The question here concerns Zn2SeS (P-4m2): for what share of Zn replaced by Mn is its maximum gap near the Fermi level equal to 1.255 eV, within 0.030 eV? I address it with PBEsol, as implemented in VASP 6.6.1. Calculations are available only at the following settings: 0, 6.25, 12.5 and 25 %.

I started the search at 0 %, where the value comes out as 1.563 eV. I began at one end of the range of settings, and the result there was too high. All remaining candidates lie on the opposite side, so the second run uses 12.5 %. It gives 0.995 eV.

Drawing a straight line through the two most recent points, I expect the target at about 6.8 %. The nearest setting I can use is 6.25 %, giving 1.264 eV. This meets the target of 1.255 eV within the tolerance, which concludes the search.

All of the runs discussed so far appear in the table that follows, in the order in which I performed them.

| share replaced (%) | max. gap near the Fermi level (eV) |
|---|---|
| 0 | 1.563 |
| 12.5 | 0.995 |
| 6.25 | 1.264 |